Search among crystals of space group P6_3mc for a given minimum direct gap

The question is which of 11 crystals of space group P6_3mc has a minimum direct gap of 4.1 eV, within 0.1 eV. The minimum direct gap is calculated for one candidate at a time with PBE in CP2K 2026.2. Listed below is the mean nearest-neighbour distance of every candidate, as obtained in earlier calculations.

```
candidate,mean nearest-neighbour distance (Å)
Al2InN3,1.938
GeC,1.998
Cd2SeS,2.607
TaInC2,2.062
TaBC2,1.781
VInC2,1.966
AlPO4,1.566
AlNO4,1.417
SnSiO4,1.672
K6ZnS4,2.843
SiGeO4,1.637
```

Earlier results for crystals of space group P6_3mc show that those with a larger mean nearest-neighbour distance mostly have a smaller minimum direct gap, and this guides the choice.

1. A first calculation, for K6ZnS4, yields a minimum direct gap of 2.0 eV.
2. Too low. Next comes TaInC2, whose mean nearest-neighbour distance is smaller, at 2.062 Å, and its result is 1.1 eV.
3. Against the rule of thumb, TaInC2 takes the result further from the target. The mean nearest-neighbour distance alone does not decide, and the search goes on. With the result too low, AlNO4 is chosen for its smaller mean nearest-neighbour distance of 1.417 Å. It yields 4.1 eV.

With this result, the crystal sought has been found.